We have 9 crystals of two elements and want the one with a bulk modulus of 79.52 GPa, allowing 8.00 GPa. The bulk modulus is calculated with SOGGA11 in VASP 6.6.1 for one candidate at a time.

From earlier calculations we already know the volume per atom of every candidate. Here they are:

| candidate | structure | volume per atom (Å³) |
|---|---|---|
| ThBi | NiAs type | 33.8 |
| ThBi | CsCl type | 28.7 |
| CoGe2 | fluorite | 15.5 |
| HfN | NiAs type | 11.6 |
| HfN | rock salt | 11.6 |
| CoSi2 | fluorite | 13.1 |
| TaAs | rock salt | 18.7 |
| TaP | rock salt | 16.7 |
| TaN | rock salt | 10.6 |

Earlier results tell us something useful here: among crystals of two elements, the bulk modulus is mostly lower when the volume per atom is larger. The choice of candidates follows this trend.

For TaP, our first candidate, the calculation gives 170.74 GPa. We need a lower result, which points to a larger volume per atom. ThBi (CsCl type), with 28.7 Å³, gives 81.43 GPa. This lies within the tolerance of the target, so we have found our crystal.